At what biaxial strain in the (001) plane does the band gap of NbVO5 (Cm) reach 1.597 eV, within 0.009 eV? Calculations with PBEsol in SIESTA answer this question. The available runs are limited to -1.6, -0.8, 0, +0.8 and +1.6 %.

The first run, at 0 %, gives 1.536 eV. This is too low. One run does not show which way to go, so a second run follows at +0.8 %. It gives 1.499 eV. A linear estimate from the last two runs puts the target near −1.32 %. We run at −1.6 %, the closest available setting, and obtain 1.647 eV. A straight line through the last two runs reaches the target at about −0.79 %. The nearest available setting is −0.8 %, and it gives 1.592 eV. This meets the target of 1.597 eV. The setting is −0.8 %, with a value of 1.592 eV, found after four runs.